### The elastic constant C13 of crystals that contain osmium: picking a crystal that meets a target

We are looking for an elastic constant C13 of 213.74 GPa, within 4.00 GPa, among 10 crystals that contain osmium. The elastic constant C13 is calculated for one crystal at a time, with PBEsol in VASP 6.6.1. Here is the formation energy of each candidate, taken from earlier calculations.

| candidate | formation energy (eV/atom) |
|---|---|
| LiOsO3 (R3c) | -1.407 |
| ScOs2 (P6_3/mmc) | -0.366 |
| LaOs2Si2 (I4/mmm) | -0.714 |
| ZrOs2 (P6_3/mmc) | -0.390 |
| ZrOs (CsCl type) | -0.552 |
| OsB2 (P6_3/mmc) | -0.225 |
| OsO2 (rutile) | -0.973 |
| NiPt2Os (P4/mmm) | 0.165 |
| LuOs2Si2 (I4/mmm) | -0.696 |
| TiOs (CsCl type) | -0.721 |

To choose the next candidate, we use a trend from earlier results for crystals that contain osmium: where the formation energy is higher, the elastic constant C13 is mostly higher too.

As a first try we take ZrOs. The calculated elastic constant C13 is 163.66 GPa. Being below the target, the result points to a higher formation energy. For OsB2 (formation energy -0.225 eV/atom), the calculation gave 248.58 GPa. A linear estimate from the last two results suggests a formation energy of roughly -0.359 eV/atom. We take ScOs2, whose formation energy of -0.366 eV/atom is nearest, and get 215.97 GPa. So this crystal is the one we were looking for.